Here 11 films that contain arsenic are screened for an ionisation energy of 5.313 eV, within 0.070 eV. The ionisation energy of each candidate is computed separately with PBEsol in GPAW 26.7.0. The table below lists the band gap for each candidate. The values come from earlier calculations.

| candidate | crystal structure | film | band gap (eV) |
|---|---|---|---|
| CaBe2As2(11-20) | P-3m1 | 5.8 Å | 0.7 |
| Ga2AsCl(100) | Pmn2_1 | 4.0 Å | 1.2 |
| Cd2AsP(010) | – | 8 Å, P at the surface | 0.6 |
| Co2SbAsSe2(001) | P2_1 | 17.4 Å | 0.2 |
| K4ZnAs2(11-20) | R-3m | 5.7 Å | 0.6 |
| In3Sb2As(010) | Imm2 | 6.8 Å | 0.2 |
| ZnGeAsP(11-20) | R3m | 7.8 Å | 0.4 |
| AlGa2As3(100) | Imm2 | 10.1 Å | 0.7 |
| GaAlAs2(11-20) | R3m | 12.0 Å | 0.9 |
| Al2In3As2P3(010) | Cm | 4.1 Å | 1.8 |
| BaCdAsF(100) | P4/nmm | 6.6 Å | 0.6 |

Within films that contain arsenic, earlier results show a trend. Those whose band gap is larger mostly have an ionisation energy that is higher. This trend guides which candidate is taken next.

Al2In3As2P3(010) is calculated first. The result is 5.512 eV. Since the result is too high, Ga2AsCl(100) is chosen next for its smaller band gap of 1.2 eV. It yields 5.269 eV. The result meets the target of 5.313 eV within the tolerance. This crystal is the one sought, and the search ends after two runs.